This section searches 8 crystals of space group I4/mmm for one with a Fermi velocity of 4.18 ×10⁵ m/s to within 0.08 ×10⁵ m/s, calculating the Fermi velocity of each candidate in turn with LDA in SIESTA. The calculations used structures previously relaxed with PBE. The mean atomic mass of each candidate is already known:

```json
[
  {"candidate": "TaNbRu2", "mean atomic mass (u)": 119.0},
  {"candidate": "TiAl2Co", "mean atomic mass (u)": 40.2},
  {"candidate": "TiAl2Ir", "mean atomic mass (u)": 73.5},
  {"candidate": "Ni2Pd", "mean atomic mass (u)": 74.6},
  {"candidate": "Fe2PdPt", "mean atomic mass (u)": 103.3},
  {"candidate": "CoIrRu2", "mean atomic mass (u)": 113.3},
  {"candidate": "TiAl2Rh", "mean atomic mass (u)": 51.2},
  {"candidate": "TiAl2Ni", "mean atomic mass (u)": 40.1}
]
```

In earlier results for crystals of space group I4/mmm, mean atomic mass and Fermi velocity mostly rise together, with a higher mean atomic mass corresponding to a higher Fermi velocity. Candidates are chosen accordingly.

Run 1: TiAl2Co, Fermi velocity 1.76 ×10⁵ m/s.

The value is below the target. The next candidate, CoIrRu2, has a higher mean atomic mass (113.3 u) and gives 4.16 ×10⁵ m/s.

This meets the target within the tolerance, and the search among the crystals ends here.